Which of 9 crystals of three elements has a mean nearest-neighbour distance of 2.1142 Å, within 0.0300 Å? Candidates were calculated one after another with r2SCAN in VASP 6.6.1. The table below lists the known mean atomic mass of each candidate.

```
candidate          mean atomic mass (u)
Sr2BrN (R-3m)                     67.29
MoSeO (P4/nmm)                    63.64
HfCrC2 (P4/mmm)                   63.63
CdGeP2 (P-4m2)                    61.75
Fe3Co2Pd (P-3m1)                  65.30
NbSi3C4 (R3m)                     28.15
Sc2Au2Sn (P4/mbm)                120.51
BeCd3Se4 (P-43m)                  82.77
TiSnS4 (P222_1)                   49.14
```

In earlier results for crystals of three elements, those with a higher mean atomic mass were mostly found to have a larger mean nearest-neighbour distance, and the candidates were selected accordingly.

The first candidate, Fe3Co2Pd, gives a mean nearest-neighbour distance of 2.4520 Å. Being too high, the value calls for a lower mean atomic mass. For NbSi3C4, with 28.15 u, the result is 1.9188 Å. From the last two results, a straight line meets the target at a mean atomic mass of roughly 41.76 u. Among those left, TiSnS4 is nearest with 49.14 u, and its result is 2.3190 Å. With the results in hand and the search rule applied, the wanted crystal is expected to have a mean atomic mass between 28.15 u and 49.14 u. Among the candidates not yet tried, none lies in that range, and the search therefore ends here. The closest value was found for NbSi3C4, namely 1.9188 Å.